For Mg5ZnO6 (Cmmm), which pressure brings the minimum optical phonon frequency to 176 cm⁻¹, give or take 1 cm⁻¹? We find out by running PBEsol in VASP 6.6.1. In this set of calculations, runs are possible at 0, 2.5, 5 and 7.5 GPa and nowhere in between.

At 7.5 GPa, the first result is 179 cm⁻¹. We started at the edge of the range and landed too high. From here the search can only go one way, so we try 5 GPa. This gives 176 cm⁻¹. That meets the target, so we stop after two runs.